Calculations with WC in SIESTA 5.4.2 were used to find the biaxial strain in the (001) plane that brings the strain normal to the plane of Co3SnC (Pm-3m) to 0.9 % within 0.2 %. Within this data set, the setting takes the values -2.4, -1.2, +1.2 and +2.4 % only.

At -2.4 %, the first calculation yields 2.0 %. The result is too high. The side of the next step is fixed by the fact that a crystal that is stretched in a plane usually gets thinner across it, and the run at +1.2 % gave -0.9 %. From a straight line through the previous two runs, the target is expected at about -1.0 %. The next run was therefore made at -1.2 % and gives 1.0 %. The deviation from the target of 0.9 % is within the tolerance, and the search ends after three runs.